Which of 13 crystals of three elements had a longitudinal speed of sound of 3.9 km/s, within 0.2 km/s? To find out, we calculated the longitudinal speed of sound of one candidate at a time, using PBE in Quantum ESPRESSO.

We began by looking up the volume per atom of each candidate, which earlier calculations had already provided. These values are collected here.

| candidate | structure | volume per atom (Å³) |
|---|---|---|
| SrZn2As2 | P-3m1 | 22.913 |
| Sn4Se3S | Pm-3m | 27.073 |
| GaBP2 | P-4m2 | 15.929 |
| NaLi3H4 | Pmmm | 9.681 |
| AlBAs2 | P-4m2 | 18.551 |
| Y3TiN4 | Pm-3m | 13.477 |
| BaMg2Sb2 | P-3m1 | 32.965 |
| Sc2GaN3 | P-3m1 | 10.894 |
| BaRuO3 | cubic perovskite | 13.313 |
| Sr4Se3S | Pm-3m | 30.341 |
| CsPbI3 | cubic perovskite | 52.391 |
| SrZn2N2 | P-3m1 | 13.778 |
| Sc3AlN4 | Pm-3m | 10.872 |

We used a trend seen in earlier results for crystals of three elements: those with a larger volume per atom mostly had a lower longitudinal speed of sound. This guided which candidate we picked. Our first calculation was for SrZn2N2, which gave 5.9 km/s. Too high. We moved to a crystal with a larger volume per atom and chose SrZn2As2, at 22.913 Å³. Its result was 4.3 km/s. The last two results defined a straight line, which met the target at a volume per atom of about 25.197 Å³. We chose Sn4Se3S (27.073 Å³) as the closest match and obtained 4.0 km/s. This crystal met the target of 3.9 km/s within the tolerance, so we stopped.